The task is to find the biaxial strain in the (110) plane at which MgC2 (rutile) has a band gap of 3.58 eV, to within 0.01 eV. The calculations use HLE17 in VASP. All structures had been relaxed beforehand with r2SCAN. Only the settings -0.8, 0, +0.8 and +1.6 % are available for runs.

At 0 %, the first calculation yields 3.54 eV. This is too low, and one run does not show which way to go. A second run at +1.6 % gives 3.63 eV. From the last two runs, a linear estimate gives roughly +0.71 %. The nearest setting is +0.8 %, with a result of 3.59 eV. The deviation from the target of 3.58 eV is within the tolerance, so no further runs are needed.

The following table summarizes every run in the order in which it was performed.

| strain (%) | band gap (eV) |
|---|---|
| 0 | 3.54 |
| 1.6 | 3.63 |
| 0.8 | 3.59 |